### Selecting from crystals with the rock-salt structure by bulk modulus

Among 13 crystals with the rock-salt structure, one with a bulk modulus of 281.2 GPa (tolerance 9.0 GPa) is sought. The bulk modulus is calculated candidate by candidate using optB88-vdW in VASP.

For reference, the table below lists the mean nearest-neighbour distance of every candidate from previous calculations.

| candidate | mean nearest-neighbour distance (Å) |
|---|---|
| TlI | 3.505 |
| HfC | 2.324 |
| YBi | 3.158 |
| ZrN | 2.298 |
| ScBi | 3.007 |
| InN | 2.351 |
| HfN | 2.266 |
| TaC | 2.242 |
| TiN | 2.123 |
| HfB | 2.418 |
| YN | 2.447 |
| ScN | 2.252 |
| LaBi | 3.320 |

Candidates are picked using a trend seen in earlier results for crystals with the rock-salt structure, where a larger mean nearest-neighbour distance mostly goes with a lower bulk modulus.

The first candidate is TlI, with a bulk modulus of 17.2 GPa.

Since this lies below the target, the next candidate is HfN, with a smaller mean nearest-neighbour distance of 2.266 Å. It gives 277.3 GPa.

That matches the target of 281.2 GPa, and the search stops after two runs.